**A screen of crystals that contain antimony for a desired maximum zone-centre phonon frequency without LO shift**

Among 11 crystals that contain antimony, the search is for a crystal with a maximum zone-centre phonon frequency without LO shift of 608 cm⁻¹, within 10 cm⁻¹, and the candidates are taken one by one and calculated with PET-MAD-S 1.6 using UPET 0.3.1.

As a starting point, the table below collects the mean nearest-neighbour distance of each candidate, as obtained in earlier calculations.

```
candidate          mean nearest-neighbour distance (Å)
Al2InBSb4 (P3m1)                                2.5572
Ga3InSb4 (Pm)                                   2.6751
Na4NbSbAs4 (I222)                               2.6856
CaZrSi2Sb2 (Imm2)                               2.7439
ScIrSb (P-62m)                                  2.7430
Ga3InSb2N2 (R3m)                                2.2511
Li5Sb (R32)                                     2.8222
CdPdPtSb (P3m1)                                 2.7342
InBSb2 (P3m1)                                   2.4279
PtSb (NiAs type)                                2.7753
In4Sb3P (P-4m2)                                 2.7411
```

For crystals that contain antimony, earlier results indicate that a larger mean nearest-neighbour distance mostly comes with a lower maximum zone-centre phonon frequency without LO shift. This relation is used to direct the search.

The search opens with Al2InBSb4, for which the maximum zone-centre phonon frequency without LO shift comes to 518 cm⁻¹.

The result lies below the target, so the next candidate should have a smaller mean nearest-neighbour distance. This is InBSb2, whose mean nearest-neighbour distance is 2.4279 Å, and it yields 540 cm⁻¹.

With the value too low, the next choice is Ga3InSb2N2, which has a smaller mean nearest-neighbour distance of 2.2511 Å and gives 608 cm⁻¹.

This time the result, 608 cm⁻¹ for Ga3InSb2N2, meets the target, and three runs were needed in all.